Using GFN1-xTB in tblite, we calculate the mean nearest-neighbour distance of GaAlAs2 (P-4m2) at several values of the shear strain between [100] and [001] until it reaches 2.428 Å, within 0.001 Å. Calculations are available only at 0, +1.8, +3.6 and +5.4 %, so the answer has to be chosen from among these settings.

The search opens with a run at 0 %, which gives 2.447 Å. We started at one end of the available settings, and the value there is too high. Only the settings on the opposite side can help, so the next run uses +1.8 % and yields 2.442 Å. A straight line through the last two runs reaches the target at about +6.8 %. The nearest available setting is +5.4 %, which gives 2.429 Å. With this result inside the tolerance, the search is finished.